## Selecting from crystals that contain oxygen a crystal of given minimum direct gap

The question here is which of 13 crystals that contain oxygen has a minimum direct gap of 5.8 eV, within 0.2 eV. The minimum direct gap is calculated with PBE0 in VASP, for one candidate at a time. All structures had first been relaxed with PBE, and the present calculations were carried out on these relaxed structures. The mean atomic mass is already known for every candidate and is listed in the table below.

<table>
<tr><th>candidate</th><th>structure</th><th>mean atomic mass (u)</th></tr>
<tr><td>TiSi2O6</td><td>C2</td><td>22.23</td></tr>
<tr><td>LaY3O6</td><td>Pm</td><td>50.16</td></tr>
<tr><td>BaSrZrSnO6</td><td>F-43m</td><td>53.09</td></tr>
<tr><td>Al2SiO5</td><td>P-1</td><td>20.26</td></tr>
<tr><td>ZrHf2TiO8</td><td>C222</td><td>52.01</td></tr>
<tr><td>TiO2</td><td>P3_221</td><td>26.62</td></tr>
<tr><td>Zr3Hf3Ti2O16</td><td>C2</td><td>48.37</td></tr>
<tr><td>Ba2TiPbO6</td><td>P4/mmm</td><td>62.57</td></tr>
<tr><td>CdO</td><td>zinc blende</td><td>64.20</td></tr>
<tr><td>AlCuO2</td><td>P6_3/mmc</td><td>30.63</td></tr>
<tr><td>ZrTiO4</td><td>P-4m2</td><td>33.85</td></tr>
<tr><td>TiSi3O8</td><td>P-4</td><td>21.68</td></tr>
<tr><td>Sr2HfTiO6</td><td>I4/m</td><td>49.76</td></tr>
</table>

Earlier results for crystals that contain oxygen show that those with a higher mean atomic mass mostly have a smaller minimum direct gap. This guides the choice among the candidates. We begin with ZrTiO4, for which the calculation gives 4.6 eV. As the last result is too low, we move to TiSi2O6, whose mean atomic mass is lower at 22.23 u, and obtain 6.7 eV. Taking the last two results as lying on a straight line, one expects the target near a mean atomic mass of 27.21 u. We therefore calculate TiO2, whose mean atomic mass of 26.62 u is the closest left, and obtain 5.7 eV. The value lies within the tolerance, so this is the crystal the search was meant to find.